You want to know what biaxial strain in the (0001) plane brings the minimum direct gap of GaP (wurtzite) to 1.545 eV, give or take 0.020 eV. I find out with PBE in VASP. Keep in mind that the setup allows -1.5, -0.75, 0, +0.75 and +1.5 % and nothing else.

The first result, at 0 %, is 1.286 eV. The value is too low. With only one run I cannot tell the direction, so I try -1.5 % next and get 1.538 eV. That result is close enough to 1.545 eV, and the search ends after two runs.